Search for a target minimum direct gap among crystals of space group C2/m

The question is which of 10 crystals of space group C2/m has a minimum direct gap of 1.69 eV, within 0.20 eV. The minimum direct gap is calculated with LDA in SIESTA 5.4.2, one candidate at a time. All calculations start from geometries that had been relaxed with PBEsol. The table below gives the known mean atomic mass of every candidate.

```
candidate	mean atomic mass (u)
ZnSnO3	46
Si3GeO8	24
In2O3	56
Li2ScGaO4	24
Li2ScBiS4	50
Rb2CaHfSe4	88
Y2Si2O7	31
Al2O3	20
TaAlO4	45
Ga2O3	37
```

The choice was guided by earlier results for crystals of space group C2/m, in which a higher mean atomic mass usually accompanied a smaller minimum direct gap.

The search begins with Al2O3, which gives 4.87 eV. The result lies above the target, and the search moves to a higher mean atomic mass. For Li2ScBiS4 (50 u) the calculation yields 1.72 eV. Its result meets the target of 1.69 eV within the tolerance, which identifies it as the crystal sought.